## Locating the pressure at which Nb2C (CdI2 type) attains a target product of resistivity and mean free path

This study identifies, by calculation, the pressure required for the product of resistivity and mean free path of Nb2C (CdI2 type) to equal 16.916 ×10⁻¹⁶ Ω m² within 0.200 ×10⁻¹⁶ Ω m². All runs use PBEsol as implemented in the unnamed plane-wave code. Runs are available exclusively at 0, 3, 6 and 12 GPa, and no intermediate settings were examined.

The first calculation, at 0 GPa, gives 18.740 ×10⁻¹⁶ Ω m².

The starting setting lay at the end of the available range and produced a value that was too high. Only settings on one side are thus admissible, and 6 GPa, tested next, gives 16.787 ×10⁻¹⁶ Ω m².

This value meets the target within the tolerance, and no further calculations are required.